Target: an electron affinity of 3.58 eV (tolerance 0.02 eV) for GaSe (single layer), adjusted through the biaxial strain in its plane. Method: PBEsol, VASP. The computed settings are restricted to -0.8, 0, +0.8 and +1.6 %.

At 0 %, the first calculation yields 3.74 eV.

The value is too high. To determine the direction of change, a second run at +0.8 % was made, which gives 3.89 eV.

Drawing a straight line through the last two points places the target at about −0.85 %. The run at −0.8 %, the nearest available setting, gives 3.59 eV.

This meets the target: −0.8 %, with 3.59 eV, after three runs.